Calculations with r2SCAN in VASP are used to find the biaxial strain in the (10-10) plane at which the mean nearest-neighbour distance of W2C (P-31m) comes to 2.1061 Å, within 0.0010 Å. The runs are limited to -1.2, 0, +1.2 and +2.4 %, and no other settings can be calculated.

A first run was made at 0 %, giving 2.1032 Å.

With the value so far being too low, the search is moved towards +2.4 %, because stretching a crystal usually moves its atoms apart. This run gives 2.1144 Å.

Since the target falls between the values at 0 % and +2.4 %, a run at +1.2 %, between the two, was made and gave 2.1099 Å.

Between the neighbouring settings 0 % and +1.2 %, the results pass the target of 2.1061 Å, yet neither is within the tolerance. It is estimated by linear interpolation that the target is reached at about +0.5 %. The closest value obtained is 2.1032 Å, with 0 %.